Screening crystals of space group Amm2 for a target mean nearest-neighbour distance

Among 10 crystals of space group Amm2, one with a mean nearest-neighbour distance of 1.879 Å, within 0.030 Å, is sought. Candidates are calculated one at a time with MACE-MPA-0 in MACE. Each candidate's mean atomic mass is known beforehand and listed below.

```
candidate,mean atomic mass (u)
Cu2SeSO8,31
CuRuBC,47
Sc2TiFeO6,29
Hf3MoN2,110
Ba2SrTi3O9,43
LuHfAlO5,58
Ta5Mo3N8,82
Hf3Ti3Al2Ni,88
GaInTeSe,98
ScMnCo,53
```

Among crystals of space group Amm2, those with a higher mean atomic mass have mostly had a larger mean nearest-neighbour distance in earlier results, and the choice of candidates follows this. For Ta5Mo3N8, the first candidate, the mean nearest-neighbour distance is 2.179 Å. Too high. Next is LuHfAlO5, whose mean atomic mass is lower at 58 u, giving 1.990 Å. A straight line through the last two results puts the target at a mean atomic mass of about 44 u. Of those left, Ba2SrTi3O9 comes nearest (43 u) and gives 2.063 Å. The result for Ba2SrTi3O9 moved away from the target, against the rule of thumb, so mean atomic mass is not all that counts. The search goes on. Since the value is too high, the search moves to a lower mean atomic mass: Sc2TiFeO6 (29 u), giving 1.898 Å. The result is within the tolerance, and this crystal is the one sought.